# On the dependence of the bulk modulus of AlInS3 (R32) on share of S replaced by Se

For AlInS3 (R32), we seek the share of S replaced by Se that brings the bulk modulus to 91.57 GPa, allowing a deviation of 0.90 GPa. The values come from UPET calculations with PET-MAD-S 1.6. Calculations are available at 0, 16.7, 50, 83.3 and 100 % and at no other settings.

The search opens with a run at 100 %, which gives 73.57 GPa. The first run was placed at one end of the range of settings, and its result came out too low. Only settings on one side are left to try, so the search moves to 50 %, which gives 80.38 GPa.

That step was in the right direction, though too short. Going on to 16.7 % gives 88.36 GPa. A linear estimate from the last two results puts the target near 3 %. The closest setting that can be used is 0 %, where the result is 91.66 GPa. Here the result agrees with the target of 91.57 GPa to within the tolerance, and the search closes after four runs.